The candidates are 14 crystals that contain tantalum. The goal is a formation energy of −1.316 eV/atom, within 0.100 eV/atom. Each candidate is calculated separately with r2SCAN in the unnamed code.

Each candidate has a mean nearest-neighbour distance from earlier calculations. These values are collected in the following table.

```
candidate            mean nearest-neighbour distance (Å)
LiTaF3 (P6_3/mmc)                                 1.8681
TaNbN (P4/nmm)                                    2.2355
TaV2N3 (R32)                                      2.1004
TaNbMoC3 (I4mm)                                   2.1902
Ta7Ir (Pm-3)                                      2.6601
Ta3W5 (Im-3m)                                     2.7790
Ta2Si (I4/mcm)                                    2.5945
TiTaGe (I4/mmm)                                   2.6355
LiTa2CuO6 (R32)                                   1.9799
Ti2TaC3 (Immm)                                    2.1768
TaNbGe2 (P-6m2)                                   2.5484
TaWMo2N4 (Amm2)                                   2.1737
Ba3TaRu2O9 (P4/mmm)                               2.1563
Ta2S5 (C2/m)                                      2.2912
```

Earlier results cover crystals that contain tantalum. They show that a larger mean nearest-neighbour distance mostly comes with a higher formation energy. The workflow uses this to pick candidates.

1. The search starts with Ta7Ir. The result is −0.260 eV/atom.
2. The result lies above the target. The search moves to a smaller mean nearest-neighbour distance. The next candidate is Ta2S5, with 2.2912 Å. It yields −0.839 eV/atom.
3. The linear estimate through the last two points is a mean nearest-neighbour distance of about 1.9873 Å. No remaining candidate matches it exactly. LiTa2CuO6 is nearest, at 1.9799 Å, and gives −2.578 eV/atom.
4. From the two latest results, a linear estimate puts the target at a mean nearest-neighbour distance of 2.2058 Å. The next candidate is TaNbMoC3, whose mean nearest-neighbour distance is 2.1902 Å. The calculation gives −0.453 eV/atom.
5. Fitting a straight line to the last two results gives a mean nearest-neighbour distance of about 2.1048 Å. Of the candidates left, TaV2N3 is closest, with 2.1004 Å. It yields −1.329 eV/atom.

This crystal is the one that was looked for. The search ends here.